Finding the biaxial strain in the (001) plane that gives GaAlAs2 (P-4m2) the wanted mean nearest-neighbour distance

I looked for the biaxial strain in the (001) plane that brings the mean nearest-neighbour distance of GaAlAs2 (P-4m2) to 2.4715 Å, within 0.0010 Å, using PET-OMat-S in UPET. Only -1.6, -0.8, 0, +0.8 and +1.6 % are available as settings for the runs, so intermediate values can't be checked directly.

I started at 0 % and got 2.4857 Å. As the value is too high and stretching a crystal usually moves its atoms apart, the search shifts to -0.8 %. That run gave 2.4784 Å. Drawing a straight line through the last two results puts the target at roughly -1.56 %. The closest available setting, -1.6 %, gives 2.4712 Å. That's within the tolerance, so the search is done.